The question is which biaxial strain in the (0001) plane brings the density of TiSn3Se5S3 (P3m1) to 5.328 g/cm³, within 0.004 g/cm³. Calculations with PBE+D3(BJ) in VASP 6.6.1 answer it. The set of possible settings is limited to -0.5, 0, +0.5 and +1 %.

At 0 %, the first result is 5.298 g/cm³.

The value so far is too low. It is known that stretching a crystal usually lowers its density. This points to -0.5 %. The run there gave 5.329 g/cm³.

At -0.5 %, the result is 5.329 g/cm³. This meets the target of 5.328 g/cm³. The search took two runs.